# Searching crystals of four elements for a wanted band gap

I want to find which of 13 crystals of four elements has a band gap of 3.53 eV, within 0.20 eV. I calculate the band gap for one candidate at a time with mBJ in VASP 6.6.1. The crystal structures had been relaxed with PBEsol before these calculations. I list the known mean atomic mass of every candidate here:

```
candidate   structure  mean atomic mass (u)
CsAgP2S6         Imm2                  49.5
ZnGeAsP    I2_12_12_1                  61.0
AlGaCu2O4        P2/m                  36.0
TiPbSO2        P4/mmm                  63.8
HfSi4GeN8         I-4                  34.0
Cs2NaBiF6      P4/mmm                  61.2
Si2SnCO8         Imm2                  26.2
Hf2ZnHgO6          R3                  71.9
YNbSi2O8          I-4                  30.5
ScInSi2O7        C2/m                  29.8
AlGaCu2O4       P-31m                  36.0
Sn4TeSe2S        C2/m                  99.1
CsNaI2O8         R-3m                  44.8
```

For crystals of four elements, earlier results suggest that when the mean atomic mass is higher, the band gap is mostly smaller. That guides my next pick.

Candidate 1 is ZnGeAsP. Result: 1.55 eV. The result is below the target, so I picked AlGaCu2O4 (P2/m), with a lower mean atomic mass of 36.0 u. Result: 1.77 eV. To bring the value up I chose ScInSi2O7, whose mean atomic mass of 29.8 u is lower. Its result is 5.79 eV. Linear estimate: mean atomic mass about 33.3 u. Nearest remaining: HfSi4GeN8, 34.0 u. Result: 3.53 eV. Close enough to 3.53 eV. This is the one.